**A target volume per atom among crystals of space group P6_3/mmc**

Which of 11 crystals of space group P6_3/mmc has a volume per atom of 11.912 Å³, within 0.400 Å³? We calculate the volume per atom for one candidate at a time with PBEsol in the unnamed code.

For guidance we use the mean atomic mass, which is known for all candidates:

\begin{tabular}{lr}
\hline
candidate & mean atomic mass (u) \\
\hline
ScGa3C3 & 41.45 \\
Ni3Sn & 73.70 \\
AlAgO2 & 41.71 \\
TaIr3 & 189.40 \\
LaN & 76.46 \\
TaPd3 & 125.05 \\
HgTe & 164.09 \\
NaLiCO3 & 14.99 \\
AlAgSe2 & 73.20 \\
AlAgS2 & 49.74 \\
YN & 51.46 \\
\hline
\end{tabular}

Within crystals of space group P6_3/mmc, earlier results show that the volume per atom is mostly larger when the mean atomic mass is higher. Candidates are chosen with this in mind.

For TaIr3, the first candidate, the calculation gives 14.636 Å³. Since the value is above the target, the next choice is HgTe, whose mean atomic mass is lower at 164.09 u. The result is 33.617 Å³. Against expectation, HgTe moved the result away from the target. The mean atomic mass alone does not decide, and the search continues. Since the value is above the target, the next choice is NaLiCO3, whose mean atomic mass is lower at 14.99 u. The result is 11.916 Å³. With this result the target of 11.912 Å³ is met, and the search among the crystals is complete.